Question for this entry: which of the 10 crystals that contain oxygen reaches a volume per atom of 15.5 Å³ (within 0.2 Å³)? Each candidate gets its own SevenNet-l3i5 calculation in SevenNet.

The mean atomic mass is already known for every candidate and is listed below.

| candidate | structure | mean atomic mass (u) |
|---|---|---|
| Li2TaPO6 | P4/m | 32.18 |
| TiO2 | C2/m | 26.62 |
| Ni3O4 | Fd-3m | 34.30 |
| Sr2TaBiO6 | P4/mmm | 66.12 |
| Al2CuHgO4 | P-6m2 | 47.76 |
| Sr2RuO4 | I4/mmm | 48.62 |
| La2AlCu3O6 | C2/m | 49.29 |
| Ba2TiRuO6 | Fm-3m | 51.96 |
| Ti3NbO8 | C222 | 30.37 |
| Na3TaNb2O9 | P-3m1 | 38.65 |

Among crystals that contain oxygen, a higher mean atomic mass has mostly gone with a larger volume per atom in earlier results, so I let that guide the choice. For Ba2TiRuO6, the first candidate, the result is 13.2 Å³. That falls short, so I went to a higher mean atomic mass with Sr2TaBiO6 (66.12 u): 15.6 Å³. Good enough: this crystal meets the target, and it took two runs.